Data on Al3GaB2N6 (P3m1): pressure and the resulting lattice parameter a

Runs with PET-OMat-S in UPET are used to find the pressure at which Al3GaB2N6 (P3m1) has a lattice parameter a of 2.952 Å, to within 0.002 Å. Calculations are available only at the following settings: 0, 2.5, 5 and 10 GPa.

The first run, at 0 GPa, gives 2.976 Å.

The next run uses 2.5 GPa and gives 2.964 Å. This choice follows from the value so far being too high, since pressure usually shortens the lattice parameters.

A straight line through the last two runs reaches the target at about 5.0 GPa. The nearest available setting is 5 GPa, which gives 2.952 Å.

That is close enough to 2.952 Å, and no further runs are made. In total three runs were needed.